Which biaxial strain in the (001) plane gives the wanted density for Cu2ZnSnSe4 (I-42m)

The task is to find the biaxial strain in the (001) plane at which the density of Cu2ZnSnSe4 (I-42m) reaches 5.76 g/cm³, within 0.01 g/cm³. Calculations with PBEsol in GPAW answer it. Only -1.6, -0.8, 0, +0.8 and +1.6 % can be used. Other settings are not available for runs.

The opening run uses 0 %. It yields 5.73 g/cm³.

So far the result is too low. Since stretching a crystal usually lowers its density, the search moves to −0.8 %. That run gives 5.76 g/cm³. This is within the tolerance. The search ends.